Task: find the biaxial strain in the (0001) plane at which SiO2 (P6_322) has a maximum zone-centre phonon frequency without LO shift of 1223.62 cm⁻¹, give or take 1.00 cm⁻¹. Each run uses Tersoff in LAMMPS 22 Jul 2025. The available settings are -1.2, 0, +1.2 and +2.4 %. No others can be run.

The first run is at 0 %. It gives 1238.50 cm⁻¹.

That is too high. A second point is needed to see the trend. At −1.2 % the value is 1246.04 cm⁻¹.

A straight line through the last two runs reaches the target at about +2.4 %. The nearest setting available is +2.4 %. It gives 1224.21 cm⁻¹.

This is within the tolerance, so the search ends.